Using PBE in GPAW, we calculate the effective hole mass of candidates from a set of 12 single layers that contain selenium, one at a time, until one lies within 0.020 mₑ of 0.142 mₑ. The crystal structures had been relaxed with PBEsol before these calculations. We start from the minimum direct gap of each candidate, which earlier calculations provide. The table shows the values.

| candidate | minimum direct gap (eV) |
|---|---|
| Ti2Se3S | 0.43 |
| Ge5SnSe3S3 | 1.15 |
| Sc2Bi2Te5Se | 1.12 |
| Mo3Se2S4 | 1.71 |
| Mo2Se3S | 1.58 |
| In2Bi2Te5Se | 0.63 |
| W2Se3S | 1.69 |
| ScSbSe3 | 1.46 |
| HgSbSeS2 | 1.08 |
| Ge5SnTe3Se3 | 0.76 |
| GaIn2Sb3Se9 | 0.97 |
| Ge5SnSe3O3 | 1.79 |

Within single layers that contain selenium, earlier results link the two properties. Crystals with a larger minimum direct gap mostly have a larger effective hole mass, and we pick the next candidate with this in mind.

For Sc2Bi2Te5Se, the first crystal we try, the result is 0.287 mₑ.

Too high. We pick Ge5SnTe3Se3, whose minimum direct gap is smaller at 0.76 eV, and obtain 0.146 mₑ.

This is the one we were looking for, found after two runs.